### A target minimum direct gap among crystals that contain potassium

Among 17 crystals that contain potassium, a crystal with a minimum direct gap of 4.581 eV within 0.200 eV is sought. The minimum direct gap is calculated for one candidate at a time, with HSE06@PBE in GPAW. All structures had previously been relaxed using r2SCAN. Known values of mean atomic mass for all candidates are given in the following table.

```
candidate	mean atomic mass (u)
CsKAgSbCl6 (F-43m)	61.43
K2SnBr6 (Fm-3m)	75.15
K2S (antifluorite)	36.75
KYSn2O6 (Amm2)	46.14
KAuCl4 (P2_1/c)	62.98
KCaZrTaO6 (F-43m)	44.73
K5NaS3 (P-62m)	34.96
CsKF2 (P4/mmm)	52.50
K2GeBr6 (P4/mnc)	70.03
K2Te (antifluorite)	68.60
KClO3 (P2_1/m)	24.51
KAgBr2 (P-3m1)	76.69
K5NaTe3 (P-62m)	66.81
KYHf2O6 (Amm2)	58.10
KTeCN (Pbcm)	48.18
KMgF3 (cubic perovskite)	24.08
KAuC2N2 (R-3)	48.02
```

The choice is guided by earlier results for crystals that contain potassium, in which a higher mean atomic mass mostly came with a smaller minimum direct gap.

1. The minimum direct gap of KYSn2O6, taken first, comes out as 3.984 eV.
2. A lower mean atomic mass is sought because the last value is too low. The candidate KCaZrTaO6 (44.73 u) is taken and gives 4.611 eV.

This crystal is therefore the one sought, and the search ends after two runs.